Aim of these runs: find the biaxial strain in the (001) plane at which the lattice thermal conductivity at 300 K of SiGe2 (I4_1/amd) comes to 46.2 W/(m K) within 0.2 W/(m K). Method: PET-OMAD-S, program: UPET. My calculations are restricted to 0, +1, +2 and +3 %, so the answer has to come from those runs.

The first setting I try is 0 %. Result: 47.0 W/(m K).

The first run already sat at an end of the available settings and gave a value that is too high. Only one direction is left to try. I took +1 %, which gives 46.2 W/(m K).

The result matches the target of 46.2 W/(m K) closely enough, so I end the search.